### Screening crystals that contain germanium by band gap

Here is the search for a band gap of 4.02 eV, within 0.20 eV, among 11 crystals that contain germanium. The band gap was calculated for one candidate at a time, with HSE06@PBE in GPAW 26.7.0. The crystal structures themselves come from an earlier relaxation with PBEsol. We already have the mean atomic mass for all of them, as listed here.

```
candidate	structure	mean atomic mass (u)
Ge3SnTe4	Cm	105.9
SiGe2	C2/m	57.8
GeO2	P2_13	34.9
Rb2GeS3	C2/m	56.6
ZrSiGe2O8	Cmmm	32.7
SiGe2	I4_1/amd	57.8
SiGeSn2O8	Cmmm	38.8
Ge3SnSe8	P-4	80.7
Si2GeSnO8	Cmmm	31.3
GeO2	C222_1	34.9
GeSnTe2	R-3m	111.6
```

Among crystals that contain germanium, a higher mean atomic mass usually goes with a smaller band gap, at least in earlier results. That steered which candidates I picked. I started with Ge3SnSe8, which came out at 2.20 eV. Being below the target, this pointed towards a lower mean atomic mass, so I took Rb2GeS3 next, with a mean atomic mass of 56.6 u, and got 3.31 eV. Drawing a straight line through the two latest results gives about 41.2 u for the mean atomic mass. SiGeSn2O8, at 38.8 u, is the nearest of the remaining crystals, and its result was 3.31 eV. Since the result is below the target, I picked ZrSiGe2O8, whose mean atomic mass is lower, at 32.7 u. It came out at 4.04 eV. With 4.04 eV, ZrSiGe2O8 is within range of 4.02 eV, which ended the search after four runs.